I looked for the strain along [001] under uniaxial stress at which Mg5Zn2O7 (I4/mmm) has a uniaxial stress of -5.3 GPa, within 0.5 GPa. The runs used PBE in VASP. Keep in mind that the settings are limited to -2.4, -1.2, +1.2 and +2.4 %.

The starting point was +2.4 %, which gave 4.1 GPa. So far the value is too high. Since more stretching needs more tensile stress, the next setting should be +1.2 %. It gives 2.2 GPa.

From the last two runs, a linear estimate gives roughly -3.5 %. So I ran -2.4 %, the nearest setting. That gave -5.4 GPa. This lies within the tolerance of the target. The search took three runs.